At which biaxial strain in the (0001) plane does the effective hole mass of MgCO3 (R-3c) reach 2.896 mₑ, within 0.010 mₑ? Calculations with WC in SIESTA answer this. We can compute results at -1.5, -0.75, 0, +0.75 and +1.5 %, and at no other setting.

At 0 %, the first run yields 2.931 mₑ. This lies above the target. To learn which way to go, a second run follows at +0.75 %. It yields 2.984 mₑ.

A straight line through the last two runs reaches the target at about -0.50 %. The nearest available setting is -0.75 %. It gives 2.894 mₑ. The result lies within the tolerance. No further runs are needed.